# Screening crystals of three elements for one particular refractive index

Which of 12 crystals of three elements has a refractive index of 1.985, within 0.030? The refractive index is calculated with PBE in VASP 6.6.1, one candidate at a time. The following table shows the band gap of each candidate. These values come from earlier calculations.

\begin{tabular}{lr}
\hline
candidate & band gap (eV) \\
\hline
GeSnF4 (C222\_1) & 3.618 \\
Si2N2O (Cmc2\_1) & 4.920 \\
TaFeSb (half-Heusler) & 0.861 \\
HfSn3O8 (Cmmm) & 1.623 \\
Li8SeS3 (Pm-3m) & 3.089 \\
CaMoO4 (I4\_1/a) & 3.376 \\
SrZrO3 (I4/mcm) & 3.641 \\
CdAl2O4 (spinel) & 2.671 \\
TaBiO4 (Cmmm) & 1.842 \\
HfGeO4 (P2/c) & 3.335 \\
Sc2CdSe4 (P-42m) & 1.646 \\
YHO2 (Pmn2\_1) & 4.835 \\
\hline
\end{tabular}

Past calculations on crystals of three elements point to a trend. A larger band gap mostly comes with a lower refractive index. This guides the choice of candidates.

First up is TaBiO4, with a result of 2.590.

The result is too high. The next pick is Li8SeS3, with a larger band gap of 3.089 eV. It returns 2.001.

This crystal matches 1.985 closely enough. The search is over.